The task is to find, among 14 crystals that contain oxygen, one with a density of 8.58 g/cm³, to within 0.20 g/cm³. Each candidate is calculated separately with r2SCAN+rVV10 in the unnamed plane-wave code. Each candidate's mean atomic mass is known from the start and appears in the following table.

<table>
<tr><th>candidate</th><th>structure</th><th>mean atomic mass (u)</th></tr>
<tr><td>CuSnO2</td><td>P4mm</td><td>53.6</td></tr>
<tr><td>KLaSn2O6</td><td>P4/mmm</td><td>51.1</td></tr>
<tr><td>CuCNO</td><td>Cm</td><td>26.4</td></tr>
<tr><td>SrNiO2</td><td>Cmcm</td><td>44.6</td></tr>
<tr><td>CoAuH4O4</td><td>P-1</td><td>32.4</td></tr>
<tr><td>GeO2</td><td>C222_1</td><td>34.9</td></tr>
<tr><td>ScAlGa2O6</td><td>P-6m2</td><td>30.7</td></tr>
<tr><td>Pb3SO6</td><td>Cmcm</td><td>75.0</td></tr>
<tr><td>Mg4Bi2O</td><td>I4/mmm</td><td>75.9</td></tr>
<tr><td>HfSiO4</td><td>P6_3mc</td><td>45.1</td></tr>
<tr><td>Ta3VO10</td><td>Amm2</td><td>53.8</td></tr>
<tr><td>CaHf2PbO6</td><td>P4/mmm</td><td>70.0</td></tr>
<tr><td>CdO</td><td>rock salt</td><td>64.2</td></tr>
<tr><td>ZrTi3O8</td><td>Cmmm</td><td>30.2</td></tr>
</table>

For crystals that contain oxygen, previous results suggest a simple guide: where the mean atomic mass is higher, the density is mostly higher as well. The candidates are picked with this in mind.

The first calculation, for CdO, gives a density of 8.28 g/cm³. Because this is too low, we try CaHf2PbO6, which has a higher mean atomic mass (70.0 u), and obtain 8.47 g/cm³. This crystal is the one that was looked for, so the search ends here.